The task is to pick from 14 crystals that contain zinc the one whose band gap is 1.3 eV, to within 0.1 eV. Each candidate in turn is calculated with HSE06@PBE, using GPAW. The geometries come from an earlier relaxation with PBE.

The mean atomic mass of every candidate is known in advance. It is listed below.

| candidate | structure | mean atomic mass (u) |
|---|---|---|
| Zn4SeS3 | Cm | 55 |
| MgZn3Cd2O6 | R3 | 45 |
| Zn2Cd2HgSe5 | Cm | 95 |
| Zn3Al2GaTl3O12 | Cm | 54 |
| ZnCd4Se5 | R3m | 91 |
| MgZnS2 | R-3m | 38 |
| MgZnGeO4 | Imma | 32 |
| CaZnIN | R3m | 62 |
| Mg10ZnCdO12 | P-1 | 26 |
| ZnHgPb6S8 | P2/m | 110 |
| LiZnSb | P6_3mc | 65 |
| MgZn2SeS2 | I-4m2 | 50 |
| ZnCdTe2 | Pmn2_1 | 108 |
| MgZnSnO4 | Imma | 39 |

For crystals that contain zinc, earlier results show that a higher mean atomic mass mostly goes with a smaller band gap. This guides the choice.

We start with Zn2Cd2HgSe5, which gives 1.1 eV. The value is too low. Next comes ZnCd4Se5, whose mean atomic mass is lower, at 91 u. It gives 1.3 eV. The target was 1.3 eV, and this crystal meets it. We stop after two runs.